This section follows a search for the strain along [001] under uniaxial stress at which the volume per atom of W5Mo2C7 (Cm) equals 10.61 Å³ within 0.01 Å³, using r2SCAN in the unnamed plane-wave code. It is worth keeping in mind that the runs are limited to a fixed set of settings, namely 0, +1.2, +2.4 and +3.6 %.

A first calculation at 0 % yields 10.40 Å³. Our current result is too low. We know from physics that stretching a crystal usually gives it more volume. This points to +1.2 % as the next setting, and the calculation gives 10.47 Å³. A linear estimate based on the last two runs places the target at roughly +3.6 %. At +3.6 %, the closest setting we can use, the result is 10.62 Å³. Since this lies within the tolerance, no further runs are needed. In total the search took three runs.

The runs described above are listed in the next table in the order in which they were made.

\begin{tabular}{lr}
\hline
strain (\%) & volume per atom (Å³) \\
\hline
0 & 10.40 \\
1.2 & 10.47 \\
3.6 & 10.62 \\
\hline
\end{tabular}